### Search over share of Be replaced by Mg for a chosen refractive index of BeTe (zinc blende)

Goal: a refractive index of 2.469 for BeTe (zinc blende), within 0.020, by adjusting the share of Be replaced by Mg. All runs use PBEsol in VASP 6.6.1. Runs are possible at 0, 25, 75 and 100 %, and at no settings outside this list.

The first run, at 25 %, gives 2.660.

Since the result is too high and one point does not show the direction, I add a run at 100 %. It yields 2.363.

A linear estimate from the last two runs puts the target near 73 %, so I run at 75 %, the closest setting available. It gives 2.475.

The value is within the tolerance, which completes the search in three runs.